AlN (wurtzite): biaxial strain in the (0001) plane required for a given minimum direct gap

The aim was to find the biaxial strain in the (0001) plane at which the minimum direct gap of AlN (wurtzite) reached 6.2 eV, within 0.1 eV. This was determined by calculations with G0W0@LDA in ABINIT. The geometries used here came from an earlier relaxation with LDA. At no setting other than -2.4, -1.6, -0.8 and 0 % was a run possible.

The search began at 0 %, where the calculation gave 6.0 eV. The value from the first run was too low, and that run had already used a setting at the limit of the range. This left settings on one side only. The run with -1.6 % gave 6.4 eV. From the last two runs, a linear estimate placed the target at roughly -0.80 %. The nearest setting available was -0.8 %, which gave 6.2 eV. The target of 6.2 eV was thereby met within the tolerance, and the search ended after three runs.